Among 11 crystals of two elements, which has an estimated Vickers hardness of 6.39 GPa? We accept a deviation of 0.30 GPa. The estimated Vickers hardness comes from PET-MAD-S 1.6 calculations in UPET, one candidate at a time. Earlier calculations give the bulk modulus of each candidate:

| candidate | structure | bulk modulus (GPa) |
|---|---|---|
| GaP | zinc blende | 78 |
| SiSn | P-3m1 | 55 |
| Ge3C | Cm | 102 |
| SiGe | I-4m2 | 77 |
| SiC7 | P-43m | 361 |
| Si3Sn | C2/m | 73 |
| AlP | wurtzite | 82 |
| GaAs | R-3m | 62 |
| GeSn | zinc blende | 49 |
| Si9Ge | Cm | 86 |
| Si3C | P-4m2 | 126 |

In crystals of two elements, a higher bulk modulus tends to come with a higher estimated Vickers hardness. Earlier results show this, and it steers the next pick.

First comes Ge3C, with a result of 9.79 GPa. That is too high. So we take a crystal with a lower bulk modulus: AlP, at 82 GPa. It gives 7.29 GPa. The result exceeds the target, so a lower bulk modulus is needed. SiGe has 77 GPa and gives 7.17 GPa. The value is too high. Next comes GaAs, whose bulk modulus is lower, at 62 GPa. It gives 5.64 GPa. The result falls short of the target, so a higher bulk modulus is needed. Si3Sn has 73 GPa and gives 6.51 GPa. That matches the target of 6.39 GPa. The search ends here.